## Search among films that contain oxygen for a target electron affinity

Among 10 films that contain oxygen, a crystal is sought whose electron affinity is 3.56 eV, within 0.06 eV. Each candidate is calculated in turn with PBE, using Quantum ESPRESSO. Values of mean nearest-neighbour distance from prior calculations are available for all candidates:

| candidate | crystal structure | film | mean nearest-neighbour distance (Å) |
|---|---|---|---|
| MgZnO2(100) | Pmn2_1 | 8.3 Å | 1.94 |
| MgZn4CdO6(010) | Cm | 5.0 Å | 1.93 |
| Bi2TeO2(101) | I4/mmm | 3.8 Å | 2.34 |
| LiNbO3(11-20) | R3c | 7.8 Å | 1.88 |
| Ba2TiO4(001) | I4/mmm | 6.7 Å | 2.22 |
| CdSiO3(100) | C2/m | 13.5 Å | 1.76 |
| NbAlO4(100) | C2/m | 11.7 Å | 1.87 |
| SiGeO4(010) | P2_1/c | 6.6 Å | 1.77 |
| HfO2(001) | Pbca | 15.3 Å | 2.07 |
| CaSnO3(001) | Pnma | 5.6 Å | 2.08 |

Earlier results for films that contain oxygen show that those with a larger mean nearest-neighbour distance mostly have a smaller electron affinity. This guides the choice of candidates.

For the first candidate, SiGeO4(010), the electron affinity is found to be 5.56 eV. This is too high, so a crystal with a larger mean nearest-neighbour distance is taken next: HfO2(001), whose mean nearest-neighbour distance is 2.07 Å. It gives 3.44 eV. As the value is below the target, MgZn4CdO6(010) is tried next, having a smaller mean nearest-neighbour distance (1.93 Å). It yields 4.56 eV. The value lies above the target. The next candidate has a larger mean nearest-neighbour distance: MgZnO2(100), at 1.94 Å, which gives 3.59 eV. This crystal fulfils the requirement. No further candidates are examined.